For TiAl3 (I4/mmm), we look for the pressure that gives an elastic constant C33 of 248 GPa (within 2 GPa). Calculations with PBEsol in VASP will tell us. Our choice is limited to 0, 1.5, 3 and 6 GPa. Any other setting is outside what we can compute.

First try: 0 GPa. This gives 227 GPa. The first run sat at the edge of the available settings. Its result was too low, so every remaining candidate lies on one side. We try 3 GPa and get 247 GPa. This is within the tolerance, and the search ends. In total we made two runs.